Biaxial strain in the (001) plane as a route to a target mean nearest-neighbour distance in HfTa2Nb2C5 (Cm)

For HfTa2Nb2C5 (Cm), the aim is a mean nearest-neighbour distance of 2.2109 Å, within 0.0007 Å, and the biaxial strain in the (001) plane needed for it is sought through calculations with PBEsol in the unnamed code. Runs could be performed at -0.8, 0, +0.8 and +1.6 % and at no other settings.

A first calculation at +0.8 % gives 2.2259 Å. The value so far was too high. Since stretching a crystal usually moves its atoms apart, the next run moved to -0.8 %, which gave 2.2111 Å. Since this is within the tolerance of the target value, the search was complete after two runs.